We want to find the biaxial strain in the (0001) plane that brings the volume per atom of ZnCd4O5 (R-3m) to 12.169 Å³, give or take 0.010 Å³, using PET-OMAD-S in UPET 0.3.1. Runs can be done at -0.8, 0, +0.8 and +1.6 %, but not at any setting in between or beyond.

The search begins at 0 %, with a result of 12.265 Å³. The current result is too high. Given that stretching a crystal usually gives it more volume, the setting -0.8 % is the sensible next step, and it yields 12.165 Å³. That is close enough to the target of 12.169 Å³, so the search ends after two runs.